Selecting among crystals of space group Fm-3m by maximum zone-centre phonon frequency without LO shift

Which of 12 crystals of space group Fm-3m has a maximum zone-centre phonon frequency without LO shift of 101.09 cm⁻¹, within 20.00 cm⁻¹? The maximum zone-centre phonon frequency without LO shift is calculated with SevenNet-l3i5 in SevenNet, one candidate at a time. For each candidate, the mean nearest-neighbour distance is known from earlier calculations:

| candidate | mean nearest-neighbour distance (Å) |
|---|---|
| Sr3Ga | 3.6505 |
| Ba2ZrSnO6 | 2.2771 |
| Ba2ZrNbO6 | 2.2549 |
| ScTaSn2O6 | 2.1823 |
| NbAlPb2O6 | 2.1256 |
| Cs2AuPtO6 | 2.2449 |
| Na2TaBr6 | 2.8183 |
| Zn6WO8 | 2.1372 |
| Ba2ZrRuO6 | 2.2215 |
| Fe7Ni | 2.5417 |
| TaAlGe2O6 | 2.0566 |
| BaLaRu2O6 | 2.1819 |

Among crystals of space group Fm-3m, a larger mean nearest-neighbour distance has mostly gone with a lower maximum zone-centre phonon frequency without LO shift in earlier results. The search uses this to pick the next candidate.

The search starts with Ba2ZrNbO6, which gives 708.43 cm⁻¹. This is too high, so a crystal with a larger mean nearest-neighbour distance is next: Sr3Ga, at 3.6505 Å. It gives 102.28 cm⁻¹. The target is met by Sr3Ga, at 102.28 cm⁻¹, after two runs.